At which biaxial strain in the (0001) plane does the in-plane stress of ZrNbN2 (P-6m2) reach 5.7 GPa, within 0.6 GPa? Calculations with PBEsol in VASP are used to find out. For this, the options are -1, -0.5, +0.5 and +1 %, with nothing outside that list.

At +0.5 %, the first result is 3.1 GPa.

+1 % comes next, because the value is too low and more stretching needs more tensile stress. This run gives 6.0 GPa.

This result is within tolerance, and the search is done.